We look for the strain along [1-100] under uniaxial stress that brings the mean nearest-neighbour distance of In4SiGe3O14 (R-3m) to 1.938 Å, within 0.001 Å, calculating each setting with PBE in the unnamed plane-wave code. The settings available for the runs are -3, -2, -1 and 0 %, and no others.

The search opens with a run at −1 %, which gives 1.934 Å. Our value is too low, and stretching a crystal usually moves its atoms apart. The search therefore moves to 0 %, where we get 1.938 Å. This is within the tolerance, so the search ends here.